# Strain along [001] under uniaxial stress as a handle on the transverse strain of Si3Ge2SnN8 (Pm)

Let's find, for Si3Ge2SnN8 (Pm), the strain along [001] under uniaxial stress at which the transverse strain is -0.30 %, allowing 0.06 % either way. The calculations are done with PBE in the unnamed code. Here the choice is fixed in advance: a run is possible at -2, -1, +1 and +2 % and at no other setting.

We start at -2 % and get 0.55 %. Here is the reasoning. The value is too high, and a crystal that is stretched in one direction usually shrinks across it. Following that, we pick +1 % and get -0.27 %. So we are within the tolerance of the target and can stop here.